Among 9 crystals that contain calcium, I look for one with a maximum zone-centre phonon frequency without LO shift of 876.48 cm⁻¹, within 20.00 cm⁻¹, calculating one candidate at a time with WC in SIESTA 5.4.2.

Earlier calculations give the bulk modulus for each candidate, listed below.

\begin{tabular}{lrr}
\hline
candidate & structure & bulk modulus (GPa) \\
\hline
CaPbF4 & R-3m & 86.36 \\
CaCuSe2 & P4/mmm & 58.88 \\
CaIn2C2 & P2/m & 78.14 \\
CaLiSb & P4/nmm & 39.04 \\
CaAl2C2 & P2/m & 100.18 \\
CaZn3O4 & Amm2 & 121.20 \\
SrCaPCl & P4/mmm & 44.20 \\
SrCaPBr & P4/mmm & 42.77 \\
BaCa2PbSe & P4/mmm & 33.31 \\
\hline
\end{tabular}

I let earlier results for crystals that contain calcium guide the choice. In those, the maximum zone-centre phonon frequency without LO shift is mostly higher where the bulk modulus is higher. For BaCa2PbSe, the first candidate, the maximum zone-centre phonon frequency without LO shift comes out at 295.07 cm⁻¹. Too low, so I move to a higher bulk modulus. CaAl2C2 has 100.18 GPa and comes out at 872.91 cm⁻¹. This lies within the tolerance, so the search ends with this crystal after two runs.